# Selecting among crystals of space group Immm by formation energy

The aim is to find, among 12 crystals of space group Immm, one whose formation energy equals −2.03 eV/atom within 0.09 eV/atom. Candidates are calculated one at a time with PBE, using Quantum ESPRESSO.

The following table lists the mean nearest-neighbour distance of the candidates, taken from earlier calculations.

\begin{tabular}{lr}
\hline
candidate & mean nearest-neighbour distance (Å) \\
\hline
La3Si2N3O4 & 2.105 \\
Hf2TiN3 & 2.218 \\
AlFeF5 & 1.841 \\
MgScB4 & 2.015 \\
La3Sn2N3O4 & 2.218 \\
ZrHf2O6 & 2.205 \\
La3Ge2N3O4 & 2.147 \\
TiGe3O8 & 1.910 \\
Lu2InN3 & 2.340 \\
Hf2SnO6 & 2.201 \\
Sn5SeS4 & 2.921 \\
Zr2Nb3CN4 & 2.225 \\
\hline
\end{tabular}

Earlier results for crystals of space group Immm link a larger mean nearest-neighbour distance to a higher formation energy in most cases, and the candidates are chosen accordingly.

For Lu2InN3, the first candidate, the formation energy comes out as −1.17 eV/atom. The value is too high. We therefore turn to La3Si2N3O4, whose mean nearest-neighbour distance is smaller at 2.105 Å, and obtain −2.17 eV/atom. Linear estimation from the last two results points to a mean nearest-neighbour distance of about 2.138 Å. We take La3Ge2N3O4, whose mean nearest-neighbour distance of 2.147 Å is the closest available, and obtain −1.74 eV/atom. No untried candidate has a mean nearest-neighbour distance in the interval from 2.105 Å to 2.147 Å, which is where the results and the search rule locate the wanted crystal. The search therefore stops here. The nearest result was that of La3Si2N3O4, −2.17 eV/atom.